Finding the biaxial strain in the (001) plane that gives LuIr (CsCl type) the wanted volume per atom

This entry searches for the biaxial strain in the (001) plane at which the volume per atom of LuIr (CsCl type) is 18.22 Å³, allowing 0.01 Å³. PBEsol calculations in VASP supply the values. The calculations can be set up at -0.5, 0, +0.5 and +1 %, and at no other settings.

The run at −0.5 % comes out at 18.13 Å³.

The value so far is too low. Since stretching a crystal usually gives it more volume, the next run moves to 0 %, which gives 18.22 Å³. That is close enough to the target of 18.22 Å³, and the search stops after two runs.